We want the biaxial strain in the (0001) plane that brings the density of Zn8SeS7 (P3m1) to 4.09 g/cm³, give or take 0.01 g/cm³. Calculations with PBE, run in GPAW 26.7.0, are used to find it. Runs can only be done at -1.5, -0.75, 0, +0.75 and +1.5 %. Nothing in between is available.

A first calculation at 0 % comes out at 4.18 g/cm³. +0.75 % was chosen next because stretching a crystal usually lowers its density and the last value was too high. It comes out at 4.13 g/cm³. A straight line through the last two runs reaches the target at about +1.35 %. The nearest setting available is +1.5 %, which gives 4.09 g/cm³. That is within the tolerance of the target, so the search stops here after three runs.

Full list of runs, earliest at the top:

```
strain (%)  density (g/cm³)
0                      4.18
0.75                   4.13
1.5                    4.09
```